**Finding a target lattice parameter c for WS2 (R3m) by varying the pressure**

We want to find the pressure at which WS2 (R3m) has a lattice parameter c of 17.85 Å, allowing 0.02 Å either way. Each run is a calculation with PBE+D3(BJ) in VASP. Runs are available at 0, 0.5, 1 and 1.5 GPa and at no other settings.

The first run, at 0 GPa, gives 18.10 Å. It helps to recall that pressure usually shortens the lattice parameters. With the value too high, this points us toward 1 GPa, which gives 17.86 Å. This result is close enough to the target, so the search stops after two runs.